At what pressure does LiBr (rock salt) have a minimum direct gap of 6.00 eV, to within 0.01 eV? I find out with calculations in VASP 6.6.1, using PBEsol. Calculations can be done at 0, 5, 10 and 15 GPa and at no other settings.

The first run, at 0 GPa, gives 5.00 eV. The first run used a setting at one end of the available range, and its result was too low. Only the settings on one side of it are left, so I run 10 GPa next. It gives 5.96 eV. That moved toward the target without reaching it. I continue in the same direction to 15 GPa and get 6.02 eV. No available setting meets the target. The neighbouring settings 10 GPa and 15 GPa give results on either side of 6.00 eV, and neither is close enough. I report 15 GPa as the closest, with 6.02 eV, and estimate by linear interpolation that the target would be reached at about 13.3 GPa.